In this exercise, the pressure is varied until the volume per atom of InP (zinc blende) equals 23.540 Å³ within 0.090 Å³. The values are calculated with PBEsol using VASP 6.6.1. Only the settings 0, 2, 4 and 6 GPa may be used for runs. Intermediate values are not accessible.

We begin at 2 GPa, which yields 24.697 Å³. Because pressure lowers the volume per atom, a result that is too high tells us on which side of the current setting to look. The next run uses 6 GPa and yields 23.549 Å³. This lies within the tolerance of the target, and the search ends here after two runs.